**A search among crystals of three elements for a prescribed minimum direct gap**

This study searches 10 crystals of three elements for a minimum direct gap of 1.235 eV within 0.200 eV. Each candidate is evaluated in turn with G0W0@LDA as implemented in ABINIT 10.8.3. Prior to these calculations, all structures were relaxed using r2SCAN. The table below lists the previously known mean atomic mass of each candidate.

```
candidate	mean atomic mass (u)
SrSnO3 (cubic perovskite)	51
Cd3SeS2 (P3m1)	80
YTaO4 (P-4m2)	56
K2PtC2 (P-3m1)	59
LiNbO3 (cubic perovskite)	30
AlCuS2 (P6_3/mmc)	39
NbFeBi (half-Heusler)	119
NaNbO3 (R3m)	33
CaTiO3 (cubic perovskite)	27
CaZrO3 (cubic perovskite)	36
```

Among crystals of three elements, previous calculations show that a higher mean atomic mass generally accompanies a smaller minimum direct gap. The selection is informed by this correlation.

The search starts with AlCuS2, yielding 2.611 eV. Since the result lies above the target, the next candidate should have a higher mean atomic mass. The choice is K2PtC2 (59 u), giving 1.752 eV. A straight line through the last two results places the target at a mean atomic mass of about 71 u. Of the remaining candidates, Cd3SeS2 (80 u) comes closest and gives 1.183 eV. As this matches the target within the tolerance, the crystal sought has been found and the search terminates.